## Which of the crystals of space group P-6m2 that contain carbon has the wanted elastic constant C13

This entry searches 14 crystals of space group P-6m2 that contain carbon for an elastic constant C13 of 37.5 GPa, within 3.0 GPa. Each candidate is calculated in turn with PET-OMat-S in UPET.

Earlier calculations provide these values of the mean nearest-neighbour distance:

| candidate | mean nearest-neighbour distance (Å) |
|---|---|
| ScGa3C3 | 2.031 |
| MgZr4AlC2 | 2.517 |
| ZrTiCrC | 2.348 |
| Mn4AlInC2 | 2.165 |
| Ti4AlPbC2 | 2.342 |
| Zn3Ge3B2C2 | 2.107 |
| Na6CS | 2.688 |
| Hf4AlInC2 | 2.472 |
| Zr4AlInC2 | 2.506 |
| Ba2ScAsC | 2.808 |
| Ta4AlInC2 | 2.375 |
| La4TiAs4C | 2.510 |
| Ti4AlInC2 | 2.330 |
| Ti4ZnGeC2 | 2.290 |

Among crystals of space group P-6m2 that contain carbon, those with a larger mean nearest-neighbour distance mostly have a lower elastic constant C13. The search uses this as a guide.

Na6CS is calculated first. It gives 10.0 GPa. Below the target. The search turns to Zr4AlInC2, whose mean nearest-neighbour distance is 2.506 Å, a smaller value. Its result is 52.0 GPa. The last two points, joined by a straight line, reach the target near a mean nearest-neighbour distance of 2.569 Å. MgZr4AlC2 is the nearest candidate left (2.517 Å). It gives 39.1 GPa. That is close enough to 37.5 GPa. This crystal is the one looked for.